Screening sheets that contain boron for a target minimum direct gap

To find which of 11 sheets that contain boron reaches a minimum direct gap of 1.28 eV within 0.10 eV, candidates are calculated in turn with rev-vdW-DF2 in VASP.

The table below gives the mean nearest-neighbour distance of each candidate, taken from earlier calculations.

```json
[
  {"candidate": "BAs", "form": "single layer", "mean nearest-neighbour distance (Å)": 1.9559},
  {"candidate": "B2O3", "form": "single layer", "mean nearest-neighbour distance (Å)": 1.3735},
  {"candidate": "B2SeC", "form": "2 layers", "mean nearest-neighbour distance (Å)": 1.7447},
  {"candidate": "BSb", "form": "parallel, Sb over B", "mean nearest-neighbour distance (Å)": 2.2264},
  {"candidate": "BN", "form": "parallel, B over B", "mean nearest-neighbour distance (Å)": 1.4485},
  {"candidate": "InB2N3", "form": "3 layers", "mean nearest-neighbour distance (Å)": 1.5678},
  {"candidate": "AlBCO", "form": "2 layers", "mean nearest-neighbour distance (Å)": 1.7121},
  {"candidate": "BP", "form": "single layer", "mean nearest-neighbour distance (Å)": 1.8527},
  {"candidate": "B2AsN", "form": "2 layers", "mean nearest-neighbour distance (Å)": 1.5966},
  {"candidate": "B3P2N", "form": "single layer", "mean nearest-neighbour distance (Å)": 1.5959},
  {"candidate": "AlB5N6", "form": "2 layers", "mean nearest-neighbour distance (Å)": 1.4886}
]
```

Among sheets that contain boron, a larger mean nearest-neighbour distance has mostly gone together with a smaller minimum direct gap in earlier results, and the search uses this as a guide.

For B2O3, the first candidate, the result is 5.93 eV.

Since the last result is too high, BAs is chosen next for its larger mean nearest-neighbour distance of 1.9559 Å. The calculation gives 0.78 eV.

A straight line through the last two results puts the target at a mean nearest-neighbour distance of about 1.8994 Å. Of the candidates left, BP (1.8527 Å) comes nearest, and it gave 0.93 eV.

Joining the last two results with a straight line points to a mean nearest-neighbour distance of about 1.6119 Å. Among those still untried, B2AsN (1.5966 Å) is nearest, and its result is 1.42 eV.

A straight line through the last two results puts the target at a mean nearest-neighbour distance of about 1.6698 Å. Of the crystals left, AlBCO comes nearest (1.7121 Å), and it gives 1.35 eV.

That value is close enough to the target of 1.28 eV, so this crystal is the one sought.